# Search over the biaxial strain in the (0001) plane for a specified maximum zone-centre phonon frequency without LO shift in CaAl2Si2 (P-3m1)

At what biaxial strain in the (0001) plane does the maximum zone-centre phonon frequency without LO shift of CaAl2Si2 (P-3m1) reach 333.96 cm⁻¹, to within 1.00 cm⁻¹? This is answered with a series of SevenNet-0 calculations in SevenNet. Runs are possible at 0, +1, +2 and +3 % and at no other setting.

Starting at +2 % gives a value of 331.45 cm⁻¹. The result falls short of the target. To establish the direction, a further run is made at +3 %, returning 325.57 cm⁻¹. That step was in the wrong direction. A run at +1 % instead returns 338.12 cm⁻¹. As the neighbouring settings +1 % and +2 % bracket 333.96 cm⁻¹ but both miss the tolerance, the search closes without a result. The nearest value is 331.45 cm⁻¹, obtained at +2 %, and a straight line between the two results meets the target at approximately +1.6 %.